## Screening crystals that contain lutetium for a target band gap

I looked for a band gap of 1.99 eV, within 0.10 eV, among 12 crystals that contain lutetium. Each candidate was calculated in turn, using PBEsol in VASP 6.6.1. From earlier calculations, the candidates have the following formation energies.

```
candidate    structure  formation energy (eV/atom)
Lu3YNi4Sb4       P-43m                     -0.9134
Na3LuY2S6         C2/m                     -1.8768
LuGa2BiO6       P4/mmm                     -1.9412
Lu3ScOs8          P3m1                     -0.3479
LuSc2InN4         P2/m                     -1.4618
LuN             P4/nmm                     -1.4849
La2LuTaO7         Cmmm                     -3.3497
KLuMgH6           P3m1                     -0.2546
TbLuMn4          F-43m                      0.0292
LuYAl2O6        P2_1/c                     -3.1759
Lu2YScO6            R3                     -3.5525
LuSc5Ta2O14         C2                     -3.3948
```

Among crystals that contain lutetium, a higher formation energy mostly goes with a smaller band gap. That guides the choice here.

The first run was for KLuMgH6. It gave a band gap of 1.30 eV. The value was too low, so the next candidate needed a lower formation energy. Lu3YNi4Sb4 has -0.9134 eV/atom. Its result was 0.22 eV. That didn't follow the rule. The result for Lu3YNi4Sb4 moved away from the target, so more than formation energy matters here. I kept going. Because the result is too low, we choose LuYAl2O6, whose formation energy of -3.1759 eV/atom is lower. Its result is 2.82 eV. That is too high, so I picked a crystal with a higher formation energy: LuGa2BiO6, at -1.9412 eV/atom. It gave 1.99 eV. This one fits, so I stopped here.